At which shear strain between [010] and [100] does Ge3SnTeSe3 (Pm) have a band gap of 0.864 eV? Tolerance 0.006 eV. Runs use GLLB-SC in GPAW. Before these runs, all structures were relaxed with r2SCAN+rVV10. We can compute at 0, +1.12, +2.25 and +3.38 % and at no other settings.

First calculation at 0 % gives 0.984 eV. The first run used the setting at one end of the range. Its value was too high. Only settings on one side are left, so +2.25 % is next. It gives 0.935 eV. Right direction, not far enough. Next: +3.38 %. It gives 0.868 eV. This meets the target of 0.864 eV. Done after three runs.